Here we search for the biaxial strain in the (100) plane that brings the density of NbRu3O8 (Cmmm) to 6.57 g/cm³ within 0.02 g/cm³, using SevenNet-l3i5 in SevenNet. The available settings are -2, -1, 0, +1 and +2 %, and no others can be used for a run.

The starting run at 0 % comes out at 6.48 g/cm³. So far the result is too low. We know that stretching a crystal usually lowers its density, and this tells us which side to move to. The next setting is -1 %, and it gives 6.57 g/cm³. This matches the target of 6.57 g/cm³ within the tolerance, so the search stops after two runs.